Using VASP 6.6.1 with r2SCAN+D4, we calculate the maximum zone-centre phonon frequency without LO shift of 8 crystals of space group P3m1 one by one until one comes to 442.8 cm⁻¹, within 8.0 cm⁻¹.

Below is the volume per atom of each candidate, as obtained in earlier calculations.

| candidate | volume per atom (Å³) |
|---|---|
| MgHgSe2 | 27.61 |
| MgHgTe2 | 34.24 |
| GaAlP2 | 20.18 |
| Ga2AsP | 21.21 |
| AlInP2 | 22.75 |
| In2AsP | 26.81 |
| MgHgO2 | 14.30 |
| GaInSb2 | 31.66 |

For crystals of space group P3m1, earlier results link a larger volume per atom to a lower maximum zone-centre phonon frequency without LO shift in most cases. Candidates are picked with this in mind.

First, GaInSb2: the result is 210.1 cm⁻¹. This is too low, so the next candidate has a smaller volume per atom: GaAlP2, with 20.18 Å³. It gives 447.3 cm⁻¹. That meets the target of 442.8 cm⁻¹ within the tolerance. The search ends here, after two runs.